Out of 12 films that contain titanium, which one has an electron affinity of 4.624 eV, within 0.070 eV? We calculate electron affinity one candidate at a time with PBEsol in VASP. From earlier calculations we already know the band gap for every candidate. The table lists them.

```
candidate        crystal structure                     film  band gap (eV)
SrTiO3(100)                 I4/mcm                   11.0 Å           2.49
BaSrZrTiO6(100)                I-4                    8.6 Å           2.82
TiSiO4(001)                   P2_1                    4.8 Å           0.97
TiO2(101)                 P4_2/mnm                    7.4 Å           1.90
HfTiO4(010)                     Pc                   14.8 Å           2.94
Ti2SeO3(101)                     –  10 Å, Se at the surface           0.87
SrCaTi2O6(100)               I-42m                   10.8 Å           2.59
TiCdCu2S4(100)               I-42m                    5.4 Å           1.32
Mg2TiSiO6(100)                   –  10 Å, Ti at the surface           3.02
Ti4SeO7(100)                     –  12 Å, Se at the surface           1.15
TiAg4S4(100)                 I-42m                   11.8 Å           0.87
Ti2GeSnO8(010)                Immm                    9.8 Å           1.02
```

So to pick the next candidate, we lean on what earlier results show for films that contain titanium: those with a larger band gap mostly have a smaller electron affinity.

The first candidate is Ti4SeO7(100), which gives 5.346 eV.

Too high. Next is TiO2(101), whose band gap is larger at 1.90 eV, and it gives 4.596 eV.

So this is the crystal we were looking for.